# Matching a target mean nearest-neighbour distance in ZnCoPb2S4 (P4/mmm) by varying the pressure

The pressure is sought at which the mean nearest-neighbour distance of ZnCoPb2S4 (P4/mmm) reaches 2.338 Å, within 0.001 Å. This is answered by calculations with PBEsol in the unnamed plane-wave code. Available settings: 0, 1, 2 and 3 GPa. No other settings can be run.

The starting point is 0 GPa. There, 2.363 Å is found.

1 GPa is chosen next. The reason is that the current value is too high and pressure usually brings the atoms closer together. The run at 1 GPa gives 2.354 Å.

By a linear estimate, about 2.8 GPa is needed. This is rounded to 3 GPa. There, 2.338 Å is obtained.

With this, the tolerance is met after three runs. No further runs are made.